We look for the pressure that brings the density of YCuO2 (P6_3/mmc) to 5.031 g/cm³ (tolerance 0.020 g/cm³), calculating with PBE in VASP. Calculations can be done at 0, 3, 6, 9 and 12 GPa and at no other setting.

At 0 GPa, the result is 4.897 g/cm³.
So far the result is too low. We know that pressure raises the density. That points to 3 GPa, which gives 5.022 g/cm³.
This meets the target, and we stop.